The goal is a volume per atom of 12.46 Å³ for La2CrNiO6 (R-3), within 0.02 Å³. We vary the biaxial strain in the (0001) plane and calculate with SevenNet-l3i5 in SevenNet. Calculations are available only at 0, +1, +2 and +3 %.

We start at 0 %. This gives 12.05 Å³.

The value so far is too low. Since stretching a crystal usually gives it more volume, the next run uses +2 %. It gives 12.33 Å³.

The last two runs suggest, by a straight line, about +2.9 %. The closest setting we can use is +3 %. It yields 12.47 Å³.

This is within the tolerance of the target, so the search stops.